We calculate the band gap of 12 crystals that contain zinc one after the other with LDA in GPAW, until a value lies within 0.070 eV of 1.354 eV. Crystal structures were taken from earlier PBEsol relaxations. Known values of mean atomic mass for all candidates:

```
candidate      structure  mean atomic mass (u)
ZnCu6Ge            P-6m2                    65
Zn2Cd3Hg5Te10         P1                   137
KLiZnTe2           I-4m2                    73
ScZnGaO4            Imma                    35
ZnCd2TeSe2          Immm                    96
Zn3Te2S             C222                    81
Zn4CdTe5              Cm                   101
HgZnTe2            P-4m2                   130
ZnAu7               P2/m                   181
ZnSnO3               R-3                    46
MgZnGe2O4             Pm                    37
Zn4Te2SeS          P-42m                    78
```

Earlier results for crystals that contain zinc show that those with a higher mean atomic mass mostly have a smaller band gap. This guides the choice of candidates. For MgZnGe2O4, the first candidate, the band gap comes out at 1.682 eV. The result exceeds the target. Moving to a higher mean atomic mass, we take ZnSnO3 (46 u), which gives 1.321 eV. With this result the crystal in question is found, after two runs.